Tuning the pressure to reach a chosen lattice parameter c in LaLuAl2O6 (P-3m1)

Take LaLuAl2O6 (P-3m1). We change its pressure until the lattice parameter c is 11.256 Å, within 0.008 Å. The calculations are HSE06, done in VASP 6.6.1. The catch is that runs exist for 0, 5, 10, 15 and 20 GPa and for nothing in between.

Start with 15 GPa. The value comes out at 11.222 Å. Right now we are too low. From physics, pressure usually shortens the lattice parameters. So the next run should use 5 GPa. That run gives 11.299 Å.

Use the last two points for a linear estimate. That gives about 10.6 GPa. The available setting nearest to it is 10 GPa, with 11.259 Å. This is close enough to 11.256 Å. We are done, after three runs.